The pressure at which NbBiC2 (P6_3mc) reaches a given lattice parameter a

To find the pressure at which NbBiC2 (P6_3mc) has a lattice parameter a of 3.435 Å (within 0.001 Å), calculations were run with LDA using VASP. The data set contains runs for 0, 0.5, 1 and 2 GPa, and for no other settings.

The first setting tried is 0 GPa, and the result is 3.451 Å.

At this point the value is too high. The search continues on the side given by the fact that pressure usually shortens the lattice parameters, which leads to 0.5 GPa and a result of 3.447 Å.

From a straight line through the last two points, the target lies at about 2.00 GPa. The run at 2 GPa, which is closest to that, gives 3.435 Å.

The result is within the tolerance, so the search stops here.